The task is to find the biaxial strain in the (001) plane at which CdSe (zinc blende) has a density of 5.607 g/cm³, within 0.005 g/cm³. For this, calculations are made with PBEsol in Quantum ESPRESSO 7.5. Calculations can be run only at the following settings: -1.6, -0.8, 0, +0.8 and +1.6 %.

To begin with, a calculation is made at 0 %. It gives 5.629 g/cm³. The result obtained so far is too high. This can be corrected by using the fact that stretching a crystal usually lowers its density. On that basis +0.8 % is chosen, giving 5.606 g/cm³. The target is therefore met within the tolerance, and the search ends here after two runs. For exactly 5.607 g/cm³, a setting of about +0.765 % would be needed, if the runs are interpolated.